At which share of Se replaced by S does ZrHfSnSe6 (single layer) have a lattice parameter a of 3.710 Å, within 0.007 Å? The calculations below, done with optB88-vdW in CP2K, answer this. The setup allows runs at 0, 16.7, 66.7, 83.3 and 100 % and at no other settings.

The first setting is 0 %. The result is 3.812 Å. With the first run at the limit of the range giving a value that was too high, every remaining setting lies on one side of it. Next in line was 66.7 %, which gave 3.709 Å. The result is within the tolerance. The search is finished after two runs.